The goal here is to find the biaxial strain in the (0001) plane at which ReMoTe2S2 (P3m1) has an in-plane stress of 1.68 GPa, within 0.30 GPa. We answer this with PBE+D3(BJ), using VASP 6.6.1. The set of allowed settings is limited to -2, -1, +1 and +2 %.

A first calculation at -1 % yields -1.80 GPa. At this point the value is too low. It is known that more stretching needs more tensile stress, so the search moves to +2 %. The result there is 2.95 GPa. If we draw a straight line through the last two results, it meets the target at roughly +1.2 %. We use the closest setting, +1 %, and obtain 1.56 GPa. Since this is close enough to 1.68 GPa, the search is complete.